## Finding a crystal with a target minimum direct gap among crystals that contain iodine

The task is to pick, from 9 crystals that contain iodine, a crystal whose minimum direct gap is 2.2 eV, within 0.1 eV. The minimum direct gap is computed with revPBE in SIESTA, one candidate after another. For the structures themselves, a relaxation with PBEsol was done first, and these calculations start from it.

As a guide, the mean atomic mass of all candidates is listed here.

```
candidate	structure	mean atomic mass (u)
RbCaI3	Pnma	101.2
K2CuBiI6	Fm-3m	111.2
NaCaI3	Pnma	88.8
CsPbI3	Pnma	144.2
K2AgBiI6	Fm-3m	115.6
BaScIO2	Cmcm	68.2
Cs2Pb2I3Br3	Pmm2	130.1
CsCaI3	Pnma	110.7
K2LiBiI6	Fm-3m	105.6
```

Earlier results for crystals that contain iodine suggest that a higher mean atomic mass usually goes with a smaller minimum direct gap, and we use that to guide the choice. I started with K2AgBiI6, whose minimum direct gap comes out as 1.5 eV. That is too low, so the next candidate should have a lower mean atomic mass: RbCaI3, with 101.2 u. It gives 3.7 eV. A linear estimate based on the last two results points to a mean atomic mass of around 111.0 u. I took K2CuBiI6, whose mean atomic mass of 111.2 u is closest, and got 1.2 eV. A straight line through the last two results puts the target at a mean atomic mass of about 107.2 u. Of the remaining candidates, K2LiBiI6 is closest, at 105.6 u, and it gives 2.2 eV. So this is the one, and the search ends after four runs.